For MgCdSn2O6 (R3) I look for the biaxial strain in the (0001) plane that brings the band gap to 1.37 eV, give or take 0.02 eV, using PW91 in GPAW. I did not relax the structures with the method used for these numbers. They were relaxed with PBE first. The settings available to me are -2, -1, 0, +1 and +2 %, and no others.

Starting point: +1 %, giving 1.50 eV. Too high, and the direction is unknown after one run. Second run at -1 %: 1.71 eV.

Taking the last two points as a straight line puts the target at roughly +2.2 %, so I go to +2 %, the nearest setting. It gives 1.38 eV. Close enough to 1.37 eV. I stop the search after three runs.